# Screening of films that contain lanthanum for a specified density of states near the Fermi level

This memo sets out a search among 13 films that contain lanthanum for a density of states near the Fermi level of 1.38 states/eV per atom within 0.04 states/eV per atom, calculating one candidate at a time with PBE in the unnamed code.

Earlier calculations give the following values of mean nearest-neighbour distance for the candidates.

| candidate | crystal structure | film | mean nearest-neighbour distance (Å) |
|---|---|---|---|
| La3In(111) | Cu3Au type | 14.7 Å | 3.4638 |
| LaNi2SiSn(100) | I4mm | 4.3 Å | 2.4146 |
| LaC2(110) | I4/mmm | 8.4 Å | 1.7456 |
| LaGeSn(100) | I-4m2 | 4.3 Å | 2.8488 |
| LaIrGe3(100) | I4mm | 11.2 Å | 2.5988 |
| LaMg(110) | CsCl type | 8.4 Å | 3.3741 |
| LaI(11-20) | NiAs type | 8.0 Å | 3.2547 |
| LaInPt(10-10) | P-62m | 6.7 Å | 2.8919 |
| LaZnNiSi(100) | Cmmm | 6.2 Å | 2.5585 |
| La2NiS4(100) | I4/mmm | 7.0 Å | 2.5304 |
| Ba5LaAl4Si4(010) | – | 10 Å, La at the surface | 2.8618 |
| La2Sn(10-10) | P6_3/mmc | 4.9 Å | 3.2638 |
| La2ScNbTe2(100) | – | 9 Å, Nb at the surface | 2.9238 |

Earlier results for films that contain lanthanum show that those with a larger mean nearest-neighbour distance mostly have a higher density of states near the Fermi level. This guides the choice of candidates.

1. LaI(11-20) was calculated first and gives 1.02 states/eV per atom.
2. The value falls short of the target. We therefore moved to La3In(111), whose mean nearest-neighbour distance is larger at 3.4638 Å, and obtained 1.37 states/eV per atom.

That matches the target of 1.38 states/eV per atom, so this is the crystal being looked for.